Matching a required volume per atom among crystals of three elements

The search covers 12 crystals of three elements for a volume per atom of 10.19 Å³ ± 0.50 Å³. Each candidate is calculated separately with r2SCAN+D3(BJ) in VASP 6.6.1.

Candidates and their mean atomic mass, known beforehand:

| candidate | mean atomic mass (u) |
|---|---|
| MgSn5O6 (Cm) | 59.5 |
| WAsBr (P6_3mc) | 112.9 |
| NbW3Se8 (Imm2) | 106.3 |
| ZrTiI8 (C2) | 115.4 |
| Be2AsI (P3m1) | 55.0 |
| AlBP2 (Pmm2) | 24.9 |
| SnSeS (C2/m) | 76.6 |
| BiSb3S8 (Cm) | 69.2 |
| B6AsN5 (Amm2) | 17.5 |
| ReWS4 (Cm) | 83.0 |
| Ga2TeSe2 (R-3m) | 85.0 |
| In4Se3S (C2/m) | 91.0 |

Earlier results for crystals of three elements mostly pair a higher mean atomic mass with a larger volume per atom. The next candidate is chosen on that basis.

1. First run: SnSeS, giving 24.66 Å³.
2. AlBP2 follows, chosen for its lower mean atomic mass of 24.9 u. Result: 19.88 Å³.
3. The value is too high. B6AsN5, whose mean atomic mass is lower at 17.5 u, gives 10.13 Å³.

This is close enough to 10.19 Å³. The crystal sought has been found after three runs.